### Films that contain lead screened for a given ionisation energy

We searched 12 films that contain lead for one with an ionisation energy of 4.548 eV, within 0.050 eV, calculating the ionisation energy of each candidate in turn with PBEsol in VASP. The calculations started from crystal structures that had been relaxed with PBE. We started from the band gap of the candidates, which earlier calculations had already provided, as given below.

```
candidate          crystal structure    film  band gap (eV)
Pb3Te2S(10-10)                 P-3m1  11.7 Å          0.388
CaAl2SiPb(11-20)                P3m1   4.3 Å          0.736
PbS(001)                   rock salt  12.0 Å          1.247
HfAl2PbO6(11-20)               P-3m1   7.0 Å          1.747
CdPbSeS(11-20)                   R3m   8.3 Å          1.398
PbSb2O6(11-20)                 P-31m  10.8 Å          2.236
K2Si2Pb2O7(10-10)                P-3  14.9 Å          3.070
SnPbSeS(11-20)                   R3m   8.5 Å          1.012
Pb2ClOF(110)                    Cmme   5.3 Å          2.974
SnPb4SeS4(100)                  I4mm   8.5 Å          1.179
Sn4PbTe5(110)                 I4/mmm  12.9 Å          0.569
Pb2SeS(11-20)                   R-3m   8.6 Å          1.218
```

Earlier results for films that contain lead showed that those with a larger band gap mostly had a higher ionisation energy, and this guided the choice of candidates.

The search began with Pb2ClOF(110). Its ionisation energy was calculated as 5.536 eV.

The result was above the target, and we moved to a smaller band gap with HfAl2PbO6(11-20) (1.747 eV), which gave 4.734 eV.

The last two results, joined by a straight line, suggested a band gap of about 1.462 eV. The next run was therefore for CdPbSeS(11-20), at 1.398 eV, and gave 5.015 eV.

Against expectation from the rule of thumb, the value for CdPbSeS(11-20) moved away from the target, so other factors besides band gap played a part. The search was continued. Since the value was too high, the next candidate had a smaller band gap. This was SnPbSeS(11-20), with a band gap of 1.012 eV, and it gave 4.569 eV.

This was the crystal in question, found after four runs.